The aim is to find the pressure at which In3Cu2Ag5 (Pm) has a mean nearest-neighbour distance of 2.701 Å (within 0.002 Å), using PET-MAD-S 1.6 calculations carried out with UPET 0.3.1. Only the settings 0, 1.5, 3 and 6 GPa were accessible in the calculations.

The first run, at 0 GPa, gives 2.725 Å. Given that pressure usually brings the atoms closer together, and that the value so far is too high, the next setting is 3 GPa. It gives 2.701 Å. With this value inside the tolerance, the search is complete.